## A search among films that contain zirconium for a given ionisation energy

Among 11 films that contain zirconium, a crystal with an ionisation energy of 5.32 eV, within 0.10 eV, is sought. Each candidate is calculated in turn with r2SCAN using the unnamed code. The mean nearest-neighbour distance of each candidate is known from earlier calculations and is listed below.

| candidate | crystal structure | film | mean nearest-neighbour distance (Å) |
|---|---|---|---|
| SrZrTiPbO6(100) | I-4 | 5.7 Å | 1.9824 |
| Sr2ZrTiO6(100) | I4/m | 8.5 Å | 2.0463 |
| Zr2SeO3(010) | – | 10 Å, Se at the surface | 2.2070 |
| Ba2ZrO4(100) | I4/mmm | 4.2 Å | 2.1912 |
| ZrMoN2(11-20) | P-6m2 | 4.5 Å | 2.0633 |
| Li2MgZrO4(100) | I-4m2 | 6.3 Å | 2.0449 |
| ZrTiO4(001) | P2/c | 5.1 Å | 1.8942 |
| Zr3HfO8(010) | Immm | 6.9 Å | 1.9903 |
| ZrTi3O8(100) | Cmmm | 9.7 Å | 1.8965 |
| ZrHfO4(100) | P2_1 | 15.3 Å | 2.0520 |
| ZrSiO4(001) | I4_1/a | 13.1 Å | 1.7294 |

The choice of candidates follows a trend seen in earlier results for films that contain zirconium, where a larger mean nearest-neighbour distance mostly goes with a lower ionisation energy. The first candidate is ZrTiO4(001), with a calculated ionisation energy of 6.41 eV. The value lies above the target, so Zr3HfO8(010), whose mean nearest-neighbour distance is larger at 1.9903 Å, is calculated next. It gives 7.66 eV. For Zr3HfO8(010), the result departed from the target, in contrast to the expected trend. This shows that the mean nearest-neighbour distance alone does not decide the result. The search continues. With the result too high, the search turns to a larger mean nearest-neighbour distance. Ba2ZrO4(100), with 2.1912 Å, gives 3.99 eV. A linear estimate based on the last two results points to a mean nearest-neighbour distance of about 2.1184 Å, and ZrMoN2(11-20), the nearest remaining candidate at 2.0633 Å, yields 3.44 eV. The result for ZrMoN2(11-20) moved away from the target, contrary to the working rule, so the mean nearest-neighbour distance does not determine the outcome alone. The search continues. With the result too low, the search turns to a smaller mean nearest-neighbour distance. Li2MgZrO4(100), with 2.0449 Å, gives 5.32 eV. The target of 5.32 eV is met by Li2MgZrO4(100), at 5.32 eV. The search took five runs.